**Which biaxial strain in the (100) plane brings the band gap of AlWO4 (C2/m) to its target value**

Using GLLB-SC in GPAW 26.7.0, we searched for the biaxial strain in the (100) plane that brings the band gap of AlWO4 (C2/m) to 2.03 eV, with a tolerance of 0.01 eV. Structural relaxation had already been carried out with HSE06 before these values were calculated. Only the settings 0, +1, +2 and +3 % were available for runs, and no values between them have been computed.

The search opened with a run at +3 %, which gave 1.86 eV. After the first run, made at an extreme of the range, came out too low, the direction of the search was fixed, and the following run at +2 % produced 1.93 eV. From a linear estimate based on the last two runs we expected the target at about +0.6 %, so we ran at +1 %, the closest setting available, and obtained 1.98 eV. The last two runs, joined by a straight line, point to about 0.0 %. At 0 %, the nearest setting we could use, the calculation gave 2.03 eV. That is close enough to the target of 2.03 eV, and no further runs were needed.